**Finding the pressure that gives La2ScAl3O9 (Cmmm) a wanted band gap**

At which pressure does the band gap of La2ScAl3O9 (Cmmm) reach 2.28 eV, within 0.01 eV? We answer this with PBE calculations in Quantum ESPRESSO. Keep in mind that runs can be done at 0, 2, 4 and 8 GPa and nowhere in between.

Start with 0 GPa: the result is 2.18 eV.
The first result, taken at an end of the range, was too low. That leaves settings on one side only, so we go on with 4 GPa, which yields 2.23 eV.
Draw a straight line through the last two results: it hits the target near 8.0 GPa. The nearest setting we can use is 8 GPa, and it gives 2.28 eV.
The result is within the tolerance, so no more runs are needed. The search took three runs.